Calculations with PBEsol in FLEUR MaX-R8.1 were used to find the biaxial strain in the (0001) plane that brought the band gap of Sc2AlInO6 (R3) to 3.55 eV, within 0.01 eV. The calculations started from structures already relaxed with LDA. Runs were possible only at 0, +0.5, +1 and +1.5 %.

The series began at 0 %, with a result of 3.73 eV. The result of the first run, made at an end of the range of settings, was too high. That left only the settings on one side. +0.5 % was tried next and gave 3.65 eV.

The last two results, joined by a straight line, put the target near +1.12 %. The next run was at +1 %, the closest available, and gave 3.55 eV. The search ended here, since the result was inside the tolerance. Total: three runs.

Runs, in the order made:

```
strain (%)  band gap (eV)
0                    3.73
0.5                  3.65
1                    3.55
```